At what strain along [11-20] under uniaxial stress does ZrNbN2 (P-6m2) reach a volume per atom of 11.71 Å³, to within 0.01 Å³? I run PET-OMat-S calculations in UPET to answer that. I can run the calculations at 0, +1.5, +3 and +4.5 % and at no other settings.

At 0 %, the first run comes out at 11.46 Å³. At this point the result is too low, and stretching a crystal usually gives it more volume. That points to +3 %, and the run there gives 11.63 Å³.

Drawing a straight line through the last two results, I expect the target near +4.4 %. I run the nearest available setting, +4.5 %, and get 11.71 Å³. This meets the target 11.71 Å³ within the tolerance, so no further runs are needed.